## Matching a target formation energy within a set of crystals of space group P2_1/m

We calculate the formation energy of 8 crystals of space group P2_1/m one by one with r2SCAN in the unnamed plane-wave code until one reaches −0.8735 eV/atom within 0.1000 eV/atom.

The following table shows the mean nearest-neighbour distance of each candidate, taken from earlier calculations.

\begin{tabular}{lr}
\hline
candidate & mean nearest-neighbour distance (Å) \\
\hline
La2Si2O7 & 1.758 \\
Sc2Si2O7 & 1.691 \\
Y2Si2O7 & 1.725 \\
Ta4CN & 2.175 \\
CsAsH2O4 & 1.493 \\
Ti2CoNiSi2 & 2.375 \\
CaSb2 & 3.037 \\
HfSnS4 & 2.539 \\
\hline
\end{tabular}

Earlier results for crystals of space group P2_1/m show that those with a larger mean nearest-neighbour distance mostly have a higher formation energy. This guides the choice of candidates.

Our first calculation, for La2Si2O7, gives a formation energy of −3.4690 eV/atom. Since the result is too low, the next candidate has a larger mean nearest-neighbour distance. We choose CaSb2 (3.037 Å) and obtain −0.7196 eV/atom. This is too high, so we turn to a crystal with a smaller mean nearest-neighbour distance: Ti2CoNiSi2, with 2.375 Å, which gives −0.8153 eV/atom. This crystal is the one the search looks for, so it ends here.